The task is to find which of 10 crystals that contain cadmium has a band gap of 0.77 eV, within 0.05 eV. The band gap is calculated with PBEsol in VASP, one candidate at a time.

The following table gives, for each candidate, the mean nearest-neighbour distance obtained in earlier calculations.

<table>
<tr><th>candidate</th><th>structure</th><th>mean nearest-neighbour distance (Å)</th></tr>
<tr><td>CdHg3Te3S</td><td>R3m</td><td>2.666</td></tr>
<tr><td>Be2Cd3Te5</td><td>R3m</td><td>2.605</td></tr>
<tr><td>Na2Cd3Se2S2</td><td>Cmm2</td><td>2.620</td></tr>
<tr><td>Mg2Zn3CdSe6</td><td>P3m1</td><td>2.488</td></tr>
<tr><td>Cd2SiO4</td><td>spinel</td><td>1.852</td></tr>
<tr><td>MgCd7Se2S6</td><td>P3m1</td><td>2.526</td></tr>
<tr><td>ZnCd2S3</td><td>P3m1</td><td>2.421</td></tr>
<tr><td>CdAl2O4</td><td>Imma</td><td>1.889</td></tr>
<tr><td>ZnCd3Se2S2</td><td>Pmm2</td><td>2.468</td></tr>
<tr><td>CdSn4S5</td><td>I-4m2</td><td>2.689</td></tr>
</table>

Within crystals that contain cadmium, earlier results show a larger mean nearest-neighbour distance mostly paired with a smaller band gap, and this is what guides the choice here.

First we calculate CdAl2O4, which gives 2.06 eV. Too high. Following the rule of thumb, we choose MgCd7Se2S6, whose mean nearest-neighbour distance of 2.526 Å is larger, and find 0.76 eV. This crystal is therefore the one we were looking for.